Setting the Fermi velocity of SnTe (CsCl type) through the pressure

The question here is at which pressure the Fermi velocity of SnTe (CsCl type) reaches 7.6 ×10⁵ m/s, within 0.1 ×10⁵ m/s. I answered it with PBEsol calculations in PySCF. Before these calculations, the structures had been relaxed with r2SCAN. Keep in mind that we can run it at 0, 2, 4 and 8 GPa, and at no other setting.

Starting at 2 GPa, the result was 8.2 ×10⁵ m/s.

That is too high, and from one run alone it isn't clear which way to go, so the second run was at 0 GPa. It gave 7.6 ×10⁵ m/s.

That meets the target within the tolerance, so there was no need to go further. In all, the search used two runs.